**Screening crystals that contain titanium for a target formation energy**

We search 11 crystals that contain titanium for one with a formation energy of -0.647 eV/atom to within 0.100 eV/atom, computing each candidate in turn with PBE in SIESTA 5.4.2.

The table lists the volume per atom for every candidate, taken from previous calculations.

| candidate | volume per atom (Å³) |
|---|---|
| TiWSi4 (Cmmm) | 14.0 |
| Ti3PtGe4 (Pm) | 16.7 |
| Li2TiCu2S4 (I-42m) | 18.8 |
| TiWO5 (Amm2) | 13.2 |
| TiRh3 (Cu3Au type) | 14.3 |
| BaTi2PbO6 (Amm2) | 13.1 |
| ScTi6Nb (P-6m2) | 18.2 |
| TiMoC (P3m1) | 12.7 |
| Ti3Mo4 (C2/m) | 16.1 |
| HfTi (CsCl type) | 19.7 |
| TiVSi4 (F222) | 13.5 |

Earlier results for crystals that contain titanium show that a larger volume per atom mostly goes with a higher formation energy, which guides the choice of candidates.

We start with TiWO5, which gives -2.544 eV/atom. Since the value lies below the target, we choose ScTi6Nb, a crystal with a larger volume per atom (18.2 Å³). It returns 0.056 eV/atom. A linear estimate from the last two results places the target near a volume per atom of 16.8 Å³. The closest remaining candidate, Ti3PtGe4 at 16.7 Å³, yields -0.442 eV/atom. Drawing a straight line through the last two results suggests a volume per atom near 16.1 Å³. The nearest remaining candidate is Ti3Mo4 (16.1 Å³), giving -0.128 eV/atom. Against expectation, the value for Ti3Mo4 moved away from the target, showing that volume per atom is not all that counts. Since the value lies above the target, we choose TiRh3, a crystal with a smaller volume per atom (14.3 Å³). It returns -0.634 eV/atom. With the target of -0.647 eV/atom met, this crystal is the one sought, found after five runs.